My question here is simple: what biaxial strain in the (0001) plane brings the band gap of HfSe2 (R-3m) to 0.49 eV, give or take 0.03 eV? To find out, I ran LDA calculations in SIESTA 5.4.2. The atomic positions and cells had been relaxed with HSE06+D3 before I ran these calculations. I could only run the calculations at -3, 0, +1.5 and +3 %, so the answer has to come from those settings.

The first calculation, at 0 %, comes out at 0.33 eV. The value is below the target. With only one point I cannot yet tell the direction, so my second run is at +1.5 %, giving 0.51 eV. Since this is within the tolerance, there was no need for another run. By interpolation between the runs, 0.49 eV itself lies at about +1.33 %.